Selecting one of the aluminium-doped crystals by its substitution energy

The question is which of the 15 aluminium-doped crystals reaches a substitution energy of 1.306 eV within 0.100 eV. Each candidate gets its own calculation with PET-OMat-S in UPET. The candidates and their changes in volume per atom from earlier calculations are listed in the table.

```
candidate    crystal structure                      defect  change in volume (%)
Ti10Si3Ge3               P-62m  Al-doped, cell of 32 atoms                   0.8
HfGeSn2O8                 Immm  Al-doped, cell of 24 atoms                  -3.0
MoSn3S8                   R-3m  Al-doped, cell of 24 atoms                  -3.1
Cd4TeSe3                  P3m1  Al-doped, cell of 32 atoms                  -0.8
MgZn2O3                     Cm  Al-doped, cell of 36 atoms                  -0.1
Ge3Sn2                      Cm  Al-doped, cell of 30 atoms                   0.0
SiSn                       R3m  Al-doped, cell of 30 atoms                  -1.3
YSc2In2N5                 R-3m  Al-doped, cell of 30 atoms                  -2.3
Ba3Zn2Au2P4              P-3m1  Al-doped, cell of 44 atoms                   0.2
ThLaPt4Si4                Cmmm  Al-doped, cell of 30 atoms                   0.7
CdGeAs2                  I-42d  Al-doped, cell of 40 atoms                  -0.3
Mg3ZnO4                  Pm-3m  Al-doped, cell of 64 atoms                  -0.1
W3Si5Ge                   Fmm2  Al-doped, cell of 27 atoms                   0.5
Cs2PtI6                  Fm-3m  Al-doped, cell of 36 atoms                  -0.1
SiGe3                     P3m1  Al-doped, cell of 36 atoms                   0.6
```

The candidates are aluminium-doped crystals. In earlier results for such crystals, a larger change in volume per atom mostly went with a higher substitution energy. This rule guides the search.

First comes Al-doped Cd4TeSe3, with a substitution energy of -0.055 eV. The result is below the target, so a crystal with a larger change in volume per atom comes next. This is Al-doped ThLaPt4Si4, with 0.7 %. Its result is 0.005 eV. The result lies below the target. Next is Al-doped Ti10Si3Ge3, with a larger change in volume per atom of 0.8 %. It gives 1.358 eV. This crystal is the one sought. No further candidates need checking.